For VSn2S6 (P-3m1), I need the pressure that brings the volume per atom to 20.00 Å³, within 0.07 Å³. The runs use rev-vdW-DF2 in VASP 6.6.1. Only 0, 1, 2 and 3 GPa can be computed, so I stay with those.

Starting point 1 GPa. Result: 20.52 Å³. Current result: too high. Because pressure lowers the volume per atom, the next setting is 2 GPa. It gives 20.04 Å³. This result is within the tolerance, so no further runs are needed.